### Identification of a crystal of prescribed minimum direct gap among crystals of two elements

Among 11 crystals of two elements, the one with a minimum direct gap of 1.5 eV, within 0.2 eV, was sought. The minimum direct gap was calculated for one candidate at a time with PBE+D3(BJ) in GPAW 26.7.0. The crystal structures had previously been relaxed with PBEsol.

The candidates are listed below together with their known mean atomic mass.

```
candidate    structure  mean atomic mass (u)
In2S3               Cc                    65
Al2O3              R-3                    20
BeSe       zinc blende                    44
TeO2          P4_32_12                    53
LiI          CsCl type                    67
SiO2            P3_121                    20
GaP           wurtzite                    50
SiO2            P3_221                    20
Sn3N4             P31c                    59
CdSe          wurtzite                    96
Al2S3               Cc                    30
```

For crystals of two elements, earlier results indicate that the minimum direct gap is mostly smaller where the mean atomic mass is higher. This was taken into account when the candidates were chosen. A value of 3.0 eV was obtained for the first candidate, Al2S3. This result is too high, so a candidate with a higher mean atomic mass was taken next: BeSe, with a mean atomic mass of 44 u. It gave 4.4 eV. Contrary to expectation, the result for BeSe lies further from the target, so the mean atomic mass alone is not decisive. Further candidates were then calculated. A crystal with a higher mean atomic mass was needed after this high value, and In2S3, at 65 u, was calculated, giving 1.6 eV. Since the result corresponds to the target of 1.5 eV, this crystal was taken as the one sought.